## A target formation energy among crystals of space group R32

For 10 crystals of space group R32, the question is which one has a formation energy of -2.79 eV/atom, give or take 0.10 eV/atom. The formation energy of each candidate is calculated in turn with RPA@r2SCAN in VASP. All structures were first relaxed with r2SCAN, and these relaxed structures were used here. The mean atomic mass is already known for every candidate and is listed below.

| candidate | mean atomic mass (u) |
|---|---|
| Sc2ZrPbO6 | 48 |
| TaV2N3 | 54 |
| ZrAl2PbO6 | 45 |
| Mo3AsP2 | 71 |
| TaNb2N3 | 68 |
| TaAl5 | 53 |
| Mo3As2P | 78 |
| TaW2N3 | 98 |
| TaMo2N3 | 69 |
| Ta2VN3 | 76 |

The choice of candidates follows a pattern seen in earlier results for crystals of space group R32: a higher mean atomic mass mostly comes with a higher formation energy. For Mo3As2P, the first candidate, the result is -0.39 eV/atom. That is too high, so a crystal with a lower mean atomic mass comes next: ZrAl2PbO6, with 45 u. It gives -2.81 eV/atom. That makes it the crystal sought, and the search stops after two runs.